Which biaxial strain in the (0001) plane gives NbPBr (P-6m2) the required strain normal to the plane

The task is to find the biaxial strain in the (0001) plane at which the strain normal to the plane of NbPBr (P-6m2) reaches -0.5 %, within 0.1 %. PBE+D3(BJ) calculations in VASP 6.6.1 provide the answer. The setup permits calculations at -1.5, -0.75, +0.75 and +1.5 % and at no other settings.

The first run, at -1.5 %, gives 0.8 %.

The current result is too high, and a crystal that is stretched in a plane usually gets thinner across it. The search therefore tries -0.75 % next and obtains 0.4 %.

A linear estimate from the last two results points to roughly +0.94 %, so the next run goes to +0.75 %, the closest available setting, and returns -0.5 %.

That result meets the tolerance, and the search ends after three runs.

The following table collects all runs from this study in the order they were carried out.

```
strain (%),normal strain (%)
-1.5,0.8
-0.75,0.4
0.75,-0.5
```